Finding the biaxial strain in the (0001) plane that gives TaNb3V2N6 (P3m1) the density we want

We want the biaxial strain in the (0001) plane at which the density of TaNb3V2N6 (P3m1) reaches 8.69 g/cm³, within 0.02 g/cm³, and we find it with r2SCAN calculations in VASP. Here the calculations cover -0.75, 0, +0.75 and +1.5 % and no other settings.

We begin with 0 %, which gives 8.81 g/cm³. Right now we are too high. Here the physics helps: stretching a crystal usually lowers its density. That points us to +1.5 %, which gives 8.59 g/cm³.

Fitting a straight line to the last two results, we land at roughly +0.82 %. The closest setting is +0.75 %, and there we get 8.70 g/cm³. We now hit 8.69 g/cm³ within the tolerance, which finishes the search after three runs.